# A wanted density among crystals that contain oxygen

Target: a density of 5.34 g/cm³, within 0.10 g/cm³. Candidates: 10 crystals that contain oxygen. I calculate them one by one with SevenNet-0, in SevenNet.

I already have the mean atomic mass for each candidate. It is listed here:

| candidate | mean atomic mass (u) |
|---|---|
| Mg2ZnO3 (I4/mmm) | 27.00 |
| Mg2ScPO2 (I4/mmm) | 26.09 |
| ZrGeO4 (Pmma) | 37.98 |
| Ga3In5O12 (P1) | 48.76 |
| SrTi2SnO6 (Fm-3m) | 39.81 |
| BaAl2SnO6 (P4/mmm) | 40.60 |
| GeSnS2O2 (Cmmm) | 47.91 |
| Na4SnO3 (Cc) | 32.33 |
| Li2TaPO6 (R3) | 32.18 |
| ScGa2InO6 (P1) | 39.52 |

Previous results for crystals that contain oxygen link mean atomic mass and density. Those with a higher mean atomic mass mostly have a higher density, and I choose on that basis.

First candidate: Ga3In5O12. Result: 6.99 g/cm³. Too high. Moving to a lower mean atomic mass, the next choice is ZrGeO4 (37.98 u), which yields 4.87 g/cm³. A linear estimate gives a mean atomic mass of about 40.37 u. Among the remaining candidates, BaAl2SnO6 is closest with 40.60 u. It gives 6.00 g/cm³. The last two results, joined by a straight line, point to a mean atomic mass of about 39.07 u. I pick ScGa2InO6, at 39.52 u, and get 5.26 g/cm³. This crystal meets the target. Done after four runs.